## Which of the crystals that contain germanium has the wanted band gap?

We look for a crystal among 13 crystals that contain germanium whose band gap is 2.537 eV, within 0.100 eV. The band gap is calculated with r2SCAN+D3(BJ), using the unnamed plane-wave code, for one candidate after the other. Note the two steps: the structures were relaxed with PBEsol, and the properties were calculated afterwards with a different method. We already have the mean atomic mass for all candidates, as listed below.

```
candidate,structure,mean atomic mass (u)
Si5GeN8,I-4,23.2
Ge3N4,P6_3/m,39.1
Ti2SiGe,P2_1/m,49.1
GeSn2N4,P2_1/m,52.3
Pd2SiGe,Pmn2_1,78.4
ZrHfSi3GeN8,Pm,38.5
Pt2SiGe,Pmn2_1,122.7
Ta2WGe3,Cmcm,127.3
Ir2SiGe,Heusler,121.3
Ge2SiN4,I-42d,32.8
Ge3N4,I-43d,39.1
PdPtSiGe,Pm,100.6
SiGe5N8,I-4,35.9
```

In earlier results for crystals that contain germanium, the mean atomic mass and the band gap mostly move in opposite directions, so a higher mean atomic mass points to a smaller band gap. This guides the choice.

1. We begin with Ge2SiN4. Its band gap comes out as 3.107 eV.
2. The value lies above the target. We therefore choose a crystal with a higher mean atomic mass, namely Ti2SiGe (49.1 u), which gives 0.000 eV.
3. The linear estimate from the last two results is a mean atomic mass of about 35.8 u. The closest remaining candidate is SiGe5N8, with 35.9 u, and it yields 2.737 eV.
4. From a linear estimate, a mean atomic mass of about 36.9 u should hit the target. Of the remaining crystals, ZrHfSi3GeN8 is closest at 38.5 u, and its result is 2.621 eV.

The search ends here, as this crystal matches what we were looking for.